Among 9 crystals of three elements, the one with an effective electron mass of 0.194 mₑ is to be found, to within 0.020 mₑ. The candidates are calculated one at a time in PySCF 2.15.1 with LDA. Before these calculations, the crystal structures had been relaxed with rev-vdW-DF2.

The table below gives the band gap for each candidate, as obtained in earlier calculations.

| candidate | band gap (eV) |
|---|---|
| GeSnSe2 (P2_1/m) | 0.438 |
| LiPO2 (P4mm) | 0.392 |
| WMoS4 (P-6m2) | 0.867 |
| Sn2SeS (P2_1/m) | 0.582 |
| CdSnCl4 (C2/m) | 2.704 |
| PbSnS2 (P2_1/m) | 0.783 |
| GeBi4Te7 (P-3m1) | 0.363 |
| CaPbCl4 (P4/nmm) | 2.909 |
| Ge2SeS (P2_1/m) | 0.840 |

For crystals of three elements, the band gap and the effective electron mass have mostly risen together in earlier results: a larger band gap went with a larger effective electron mass. The next candidate is chosen on this basis. A value of 0.239 mₑ is obtained for PbSnS2, the first candidate. This result is too high, so a crystal with a smaller band gap is chosen next: Sn2SeS, whose band gap is 0.582 eV. It gives 0.182 mₑ. The target, 0.194 mₑ, is met within the tolerance, so the search ends with this crystal after two runs.